Searching among crystals of space group P3m1 for a wanted maximum zone-centre phonon frequency without LO shift

Calculations with PBE in CP2K are used to identify which of 10 crystals of space group P3m1 reaches a maximum zone-centre phonon frequency without LO shift of 507.5 cm⁻¹, within 10.0 cm⁻¹, by taking the candidates one at a time.

Before the search begins, it helps to recall the mean nearest-neighbour distance of each candidate, which earlier calculations have already provided. These values are given in the following table.

| candidate | mean nearest-neighbour distance (Å) |
|---|---|
| GeSn2C | 2.381 |
| Zn2SeS | 2.395 |
| ZnCdO2 | 2.053 |
| HgZnTe2 | 2.752 |
| GaB2Sb2As | 2.278 |
| LaLuO3 | 2.294 |
| AlGaBAs3 | 2.292 |
| HgSiPN | 2.003 |
| Zn2HgTe2S | 2.571 |
| SiGe | 2.407 |

In earlier results for crystals of space group P3m1, a larger mean nearest-neighbour distance has mostly been accompanied by a lower maximum zone-centre phonon frequency without LO shift. We use this trend to decide which of the candidates to examine.

For the first candidate, HgSiPN, the maximum zone-centre phonon frequency without LO shift is found to be 912.3 cm⁻¹. That result is too high, so a crystal with a larger mean nearest-neighbour distance comes next: Zn2SeS, whose mean nearest-neighbour distance is 2.395 Å. It gives 287.5 cm⁻¹. If the last two results are joined by a straight line, the target falls at a mean nearest-neighbour distance of about 2.257 Å. The nearest candidate still available is GaB2Sb2As, at 2.278 Å, with a result of 602.4 cm⁻¹. A straight line through the last two results puts the target at a mean nearest-neighbour distance of about 2.313 Å. Of the candidates left, LaLuO3 comes nearest, at 2.294 Å, and it gives 512.7 cm⁻¹. With that, the search is over, since this crystal matches the target within the tolerance after four runs.